### Exercise: tuning the volume per atom of TiAl (P4/mmm) through the pressure

The task is to find the pressure that brings the volume per atom of TiAl (P4/mmm) to 16.31 Å³, within 0.06 Å³. Each run is a calculation with r2SCAN in the unnamed code. Only the settings -2, -1, 0, 0.9, 2.1, 4.5, 9, 15, 22.5 and 30 GPa are available for the calculations.

A first calculation at 0 GPa yields 16.06 Å³.

Physics helps here: pressure lowers the volume per atom. The current value is too low. So we move to -2 GPa. Its result is 16.34 Å³. The value matches the target within the tolerance. The search is complete after two runs.